## Finding the pressure that gives KTaSO2 (P4/mmm) a chosen density

At which pressure does the density of KTaSO2 (P4/mmm) come to 6.53 g/cm³, within 0.04 g/cm³? This is answered with PBE in ABINIT. Runs are available only at 0, 5, 10, 15 and 20 GPa.

At 5 GPa, the first run gives 6.04 g/cm³.

The result so far is too low. Since pressure raises the density, the next setting is 10 GPa. It gives 6.23 g/cm³.

A linear estimate from the last two runs puts the target near 17.9 GPa. The closest available setting is 20 GPa, which gives 6.55 g/cm³.

The result is close enough to the target. The search took three runs.

The following table gives every run in this section, in the order in which it was carried out.

```
pressure (GPa)  density (g/cm³)
5                          6.04
10                         6.23
20                         6.55
```